**CaN2 (I4/mmm): finding the right share of N replaced by C for a target lattice parameter a**

Take CaN2 (I4/mmm). Which share of N replaced by C gives it a lattice parameter a of 3.6025 Å, to within 0.0030 Å? We'll find out by running r2SCAN in VASP. The choices are 0, 6.25, 10 and 25 %. Those are the only settings we can run.

Let's begin at 25 %. We get 3.6527 Å.

Too high at the extreme setting. So we can drop that end and look only the other way. 10 % is next. The result is 3.6041 Å.

That is within the tolerance. We stop here.